We seek the biaxial strain in the (001) plane at which PbO2 (Pa-3) has a strain normal to the plane of -1.08 %, to within 0.10 %. The strain normal to the plane is calculated with WC using SIESTA. Consider only -1, -0.5, +0.5 and +1 %, since runs at any other setting are not possible here.

At -0.5 %, the calculation yields 0.57 %. The value so far is too high. Since a crystal that is stretched in a plane usually gets thinner across it, the next setting is +1 %. It gives -1.06 %. Since this agrees with the target -1.08 % within the tolerance, the search stops here.